Calculations with HSE06 in VASP are used to search 11 crystals that contain arsenic for one whose band gap comes to 1.95 eV, allowing a deviation of 0.08 eV, with one candidate calculated at a time. The calculations start from crystal structures that had already been relaxed with PBEsol. Each candidate's mean atomic mass is available beforehand and is given in the following table.

| candidate | structure | mean atomic mass (u) |
|---|---|---|
| Al5InAs2P4 | Cm | 43.6 |
| Al3GaAs3P | Pm | 50.8 |
| AlGaInAs3 | Fdd2 | 72.7 |
| Ga3In3As5P | Cm | 79.9 |
| In4AsP3 | R3m | 78.4 |
| Zn3Al3AsP2S3 | Cm | 42.5 |
| Na3As2PI2 | Fmm2 | 62.9 |
| BiAsO4 | I-4 | 58.0 |
| K2NiAs2 | Cmcm | 57.3 |
| Al3InAs4 | Cm | 61.9 |
| GaInAsP | R3m | 72.6 |

Previous results for crystals that contain arsenic suggest an opposing trend: where the mean atomic mass is higher, the band gap is mostly smaller, and the search draws on this.

For the first candidate, Al5InAs2P4, the result is 2.46 eV.

With the value too high, the next choice is Al3GaAs3P, which has a higher mean atomic mass of 50.8 u and gives 1.96 eV.

This crystal is therefore the one that was sought, and the search ends here.